Using PBE in CP2K 2026.2, we search for the pressure at which the lattice parameter c of Ru (hcp) equals 4.2708 Å to within 0.0020 Å. The calculations, however, can be carried out only at 0, 2.5, 5 and 10 GPa, so any answer has to come from among these settings.

We begin at 2.5 GPa, where the calculation yields 4.2813 Å.

So far the result is too high. Physics tells us that pressure usually shortens the lattice parameters, and following that hint we move to 5 GPa, where the value comes out at 4.2717 Å. That falls within the tolerance, so no further runs are needed, and the search is complete after two runs.